We want to find the share of W replaced by Ta at which the formation energy of PtW3 (Pm-3n) comes to -0.206 eV/atom, to within 0.040 eV/atom, using PBEsol calculations in VASP. The setup allows runs at 0, 16.7, 66.7, 83.3 and 100 % only, and nothing in between.

A first run at 66.7 % yields -0.287 eV/atom. Too low, and with one run we do not know in which direction to change the setting. The second run, at 100 %, gives -0.421 eV/atom.

The direction was wrong. On the other side, at 16.7 %, the result is -0.074 eV/atom. No available setting meets the tolerance. The neighbours 16.7 % and 66.7 % bracket the target of -0.206 eV/atom, yet both miss it. Of the two, 66.7 % comes closest with -0.287 eV/atom, and interpolating linearly between them puts the target near 48 %.